Choosing the strain along [1-100] under uniaxial stress for a wanted volume per atom of Mn2CoCuGe2 (P-6m2)

Question: at which strain along [1-100] under uniaxial stress does the volume per atom of Mn2CoCuGe2 (P-6m2) reach 12.82 Å³, within 0.01 Å³? Calculations with PBE in VASP answer it. The only available settings are -0.8, 0, +0.8 and +1.6 %.

Starting at +1.6 % gives 12.93 Å³.

The current result is too high. This points to 0 %, because stretching a crystal usually gives it more volume, and the run at 0 % gives 12.86 Å³.

A straight line through the last two runs reaches the target at about -0.91 %. The nearest available setting, -0.8 %, gives 12.82 Å³.

The result is within tolerance, which ends the search after three runs.

In order of execution, the runs described above were:

\begin{tabular}{lr}
\hline
strain (\%) & volume per atom (Å³) \\
\hline
1.6 & 12.93 \\
0 & 12.86 \\
-0.8 & 12.82 \\
\hline
\end{tabular}